A crystal with a minimum direct gap of 0.6 eV, within 0.1 eV, was sought among 10 crystals of four elements. The minimum direct gap was calculated for one candidate after another with PBE in VASP. The formation energy of each candidate is known from earlier calculations and is listed below.

```json
[
  {"candidate": "MgZnSn4O10", "structure": "Amm2", "formation energy (eV/atom)": -1.71},
  {"candidate": "Ba3Zr2TiO9", "structure": "P-3m1", "formation energy (eV/atom)": -3.25},
  {"candidate": "BaZr2PbO6", "structure": "Cmcm", "formation energy (eV/atom)": -2.90},
  {"candidate": "Na2La2SeO3", "structure": "Imm2", "formation energy (eV/atom)": -2.37},
  {"candidate": "B4SbAsP2", "structure": "R3m", "formation energy (eV/atom)": -0.01},
  {"candidate": "Sc2AlGaS6", "structure": "R3", "formation energy (eV/atom)": -1.27},
  {"candidate": "Sc3AlInN5", "structure": "Imm2", "formation energy (eV/atom)": -1.24},
  {"candidate": "ZrHf2Pb3O9", "structure": "P4/mmm", "formation energy (eV/atom)": -2.52},
  {"candidate": "YScSi2O7", "structure": "C2/m", "formation energy (eV/atom)": -3.21},
  {"candidate": "CdSiCS", "structure": "P3m1", "formation energy (eV/atom)": 0.09}
]
```

For crystals of four elements, a higher formation energy has been found in earlier results to go mostly with a smaller minimum direct gap. The choice was guided by this.

For B4SbAsP2, the first candidate, the minimum direct gap came out as 1.6 eV.

The result exceeded the target, and CdSiCS, whose formation energy was 0.09 eV/atom, was chosen for its higher formation energy. It gave 0.7 eV.

This crystal is therefore the one that was looked for, and the search was ended there.